**Search among crystals of space group Cmmm for a given band gap**

Which of 16 crystals of space group Cmmm has a band gap of 4.06 eV, within 0.08 eV? Runs with HSEsol in VASP test one candidate at a time. The structures used here come from a relaxation with PBE. That step came first. The table gives the known mean atomic mass of each candidate.

```
candidate  mean atomic mass (u)
Cs4HBr2F                  88.93
Y2ScTaO7                  46.88
La2ScTaO7                 55.97
ScSbO4                    38.45
ZrSnO4                    45.66
Na6AgAuO4                 42.23
ZrHfCr2N4                 53.72
HfSiO4                    45.10
Na6CuAuO4                 38.54
TiSiO4                    23.32
NaLaHf2O6                 61.49
NaLaTi2O6                 35.36
ZrHfO4                    55.62
ScTaAl2O7                 35.62
TiSnO4                    38.43
ZrSiO4                    30.55
```

For crystals of space group Cmmm, earlier results link mean atomic mass and band gap. A higher mean atomic mass mostly comes with a larger band gap. The choice below follows this.

First candidate: ZrHfCr2N4. Its band gap comes out at 0.00 eV.

Too low. So the next candidate has a higher mean atomic mass. This is Cs4HBr2F, at 88.93 u. Result: 4.05 eV.

The result is within the tolerance. This crystal is the answer. The search took two runs.